The task is to find, among 8 crystals of space group I4mm, a crystal with a product of resistivity and mean free path of 6.09 ×10⁻¹⁶ Ω m² give or take 0.20 ×10⁻¹⁶ Ω m². We work through the candidates one by one, using PBEsol in Quantum ESPRESSO. From earlier calculations, we already know the Fermi velocity of each candidate. The table below lists these values.

```
candidate  mean Fermi velocity (×10⁵ m/s)
TiTaMo                              3.207
TiNbMo                              3.258
NbVMo                               4.574
TaSiGe                              7.651
VSiGe                               4.917
NbWMo                               8.067
TaWMo                               8.271
TaNbMo                              5.291
```

We can use what earlier results tell us about crystals of space group I4mm. In these, the ones with a higher Fermi velocity mostly also have a larger product of resistivity and mean free path, and this steers the search. The first candidate is TaNbMo, and its product of resistivity and mean free path comes out at 6.46 ×10⁻¹⁶ Ω m². We are too high, which points to a crystal with a lower Fermi velocity. With 4.917 ×10⁵ m/s, VSiGe fits, and it gives 12.26 ×10⁻¹⁶ Ω m². VSiGe did not behave as the rule of thumb suggested: its result moved away from the target. So the Fermi velocity is not the whole story, and we keep searching. We are too high, which points to a crystal with a lower Fermi velocity. With 3.258 ×10⁵ m/s, TiNbMo fits, and it gives 6.54 ×10⁻¹⁶ Ω m². Too high. The next candidate should have a lower Fermi velocity, so we pick TiTaMo, with 3.207 ×10⁵ m/s, and get 6.26 ×10⁻¹⁶ Ω m². This is the crystal that meets the target, found after four runs.